The question was at which biaxial strain in the (001) plane the density of In5AsP4 (I-4m2) reaches 4.681 g/cm³, to within 0.007 g/cm³. I've tried to answer it with PBE calculations in VASP. The set-up only allows runs at -1.5, -0.75, 0, +0.75 and +1.5 %, so I can't check any intermediate values.

I started at 0 %, which gave 4.744 g/cm³. So far the value had come out too high. As stretching a crystal usually lowers its density, the sensible next step was +1.5 %, and that run gave 4.679 g/cm³. That falls within the tolerance, so no further runs were needed.